Selecting among films with (110) faces that contain arsenic by minimum direct gap

The search covers 11 films with (110) faces that contain arsenic, looking for a minimum direct gap of 0.9 eV with a tolerance of 0.1 eV. Each candidate is calculated separately with PBE in the unnamed plane-wave code.

The following table collects the mean nearest-neighbour distance of each candidate from earlier calculations.

| candidate | crystal structure | film | mean nearest-neighbour distance (Å) |
|---|---|---|---|
| Al2AsP(110) | – | 8 Å, As at the surface | 2.37 |
| BAs(110) | zinc blende | 8.5 Å | 2.04 |
| InAs(110) | zinc blende | 4.4 Å | 2.62 |
| GaAs(110) | zinc blende | 12.2 Å | 2.47 |
| Mg2As2O7(110) | C2/m | 10.4 Å | 1.76 |
| Ga2SbAs(110) | – | 9 Å, As at the surface | 2.55 |
| In3As2P(110) | – | 13 Å, P at the surface | 2.62 |
| In3SbAs2(110) | – | 13 Å, Sb at the surface | 2.68 |
| AlAs(110) | zinc blende | 16.2 Å | 2.47 |
| B7As2P5(110) | – | 11 Å, As at the surface | 1.95 |
| Ga5Sb3As2(110) | – | 11 Å, As at the surface | 2.59 |

The choice is guided by earlier results for films with (110) faces that contain arsenic: in these, a larger mean nearest-neighbour distance mostly comes with a smaller minimum direct gap.

BAs(110) comes first and gives 1.3 eV. A value that is too high calls for a larger mean nearest-neighbour distance, so GaAs(110), whose mean nearest-neighbour distance is 2.47 Å, is calculated next, giving 0.9 eV. With this result the crystal sought is found, and no further candidates are examined.